**Which biaxial strain in the (0001) plane gives WSeS (P-3m1) the density I want**

I wanted the biaxial strain in the (0001) plane at which WSeS (P-3m1) has a density of 8.82 g/cm³, to within 0.03 g/cm³. To find it, I ran GFN1-xTB in tblite. Runs are possible at -2, -1, 0, +1 and +2 % and at no other settings.

First run: 0 %, result 9.13 g/cm³.
The result so far is too high. Since stretching a crystal usually lowers its density, I moved to +2 %, which gives 8.83 g/cm³.
That is close enough to 8.82 g/cm³, so I ended the search here.